Aim: to find the strain along the line at right angles to a shortest lattice vector under uniaxial stress at which the band gap of SnO2 (single layer) reaches 2.84 eV, within 0.01 eV. Method: PBEsol calculations in GPAW. The available settings are limited to -1, 0, +1 and +2 %, and each run uses one of these.

An initial run at -1 % returns 2.90 eV. The first run used an end setting of the range and its result was too high, so only settings on one side remain. The next is 0 %, which gives 2.84 eV. This is within the tolerance, and the search ends.